Selecting among crystals of space group P-3m1 a crystal with a prescribed maximum zone-centre phonon frequency without LO shift

From 8 crystals of space group P-3m1, a crystal is to be identified whose maximum zone-centre phonon frequency without LO shift is 725.3 cm⁻¹, within 20.0 cm⁻¹. The maximum zone-centre phonon frequency without LO shift is obtained one candidate at a time from PBEsol calculations in VASP.

Earlier calculations give the following values of volume per atom for the candidates.

| candidate | volume per atom (Å³) |
|---|---|
| Hg3Te2Se | 25.72 |
| BaCa2As2 | 31.91 |
| Al2O3 | 9.85 |
| Cs3P2Cl9 | 28.71 |
| In3Te2S | 26.66 |
| BaCa2Sb2 | 37.63 |
| TaNbN2 | 10.59 |
| Al3NiCu | 13.97 |

The choice is guided by earlier results for crystals of space group P-3m1: where the volume per atom is larger, the maximum zone-centre phonon frequency without LO shift mostly takes a smaller value.

1. The first crystal calculated is Hg3Te2Se, with a result of 115.5 cm⁻¹.
2. As the value falls short of the target, the next candidate should have a smaller volume per atom. This is Al2O3, at 9.85 Å³, which gives 713.8 cm⁻¹.

This lies within the tolerance, and the crystal is accordingly the one sought.